I have 8 crystals that contain boron to choose from and want one with a minimum direct gap of 3.331 eV, within 0.100 eV. The minimum direct gap is calculated with LDA in Quantum ESPRESSO, candidate by candidate. Before these calculations, I relaxed the crystal structures with r2SCAN. The following list shows the mean atomic mass of all candidates, which is available before the search begins.

| candidate | mean atomic mass (u) |
|---|---|
| BP (zinc blende) | 20.9 |
| B3SbP2 (Cmc2_1) | 36.0 |
| ScAl2B5P8 (Cm) | 25.0 |
| GaInBP3 (Imm2) | 48.0 |
| FeB2 (Pnma) | 25.8 |
| Al2BSb3 (I-4m2) | 71.7 |
| LiPbBO4 (I-4) | 41.3 |
| Al5B2N7 (R3m) | 18.2 |

Within crystals that contain boron, the earlier data show that a higher mean atomic mass usually means a smaller minimum direct gap. This guides which crystal I look at next.

I start with B3SbP2, whose minimum direct gap comes out as 0.542 eV.

The result lies below the target. Next I take Al5B2N7, with a lower mean atomic mass of 18.2 u, and obtain 3.793 eV.

The linear estimate from the last two results is a mean atomic mass of about 20.7 u. Among the remaining crystals, BP with 20.9 u is nearest, and its result is 3.380 eV.

After three runs, BP gives 3.380 eV and so meets the target.